### Finding a crystal with a set elastic constant C11 among crystals of the CsCl type

Goal: find among 12 crystals of the CsCl type a crystal whose elastic constant C11 is 193.23 GPa, within 10.00 GPa. Each candidate was calculated separately with PBEsol in GPAW. Each candidate's mean nearest-neighbour distance had been calculated earlier. These values are given below.

```
candidate  mean nearest-neighbour distance (Å)
PdSi                                      2.62
ZnIr                                      2.59
ZnCu                                      2.52
TiAu                                      2.80
ZnCo                                      2.46
TiNi                                      2.57
LaCu                                      3.11
AlRu                                      2.58
ZnRh                                      2.58
MnRh                                      2.59
MnCo                                      2.44
SrMg                                      3.58
```

Earlier results had shown that, for crystals of the CsCl type, the mean nearest-neighbour distance and elastic constant C11 mostly move in opposite directions, a larger mean nearest-neighbour distance going with a lower elastic constant C11. This informed the choice.

The search began with MnRh. Its elastic constant C11 was 290.42 GPa. Since the result was too high, we chose TiAu, with a larger mean nearest-neighbour distance (2.80 Å). Its result was 152.61 GPa. A linear estimate gave about 2.74 Å for the mean nearest-neighbour distance. The closest candidate left was PdSi, with 2.62 Å, and it came out at 197.72 GPa. This crystal met 193.23 GPa, which ended the search after three runs.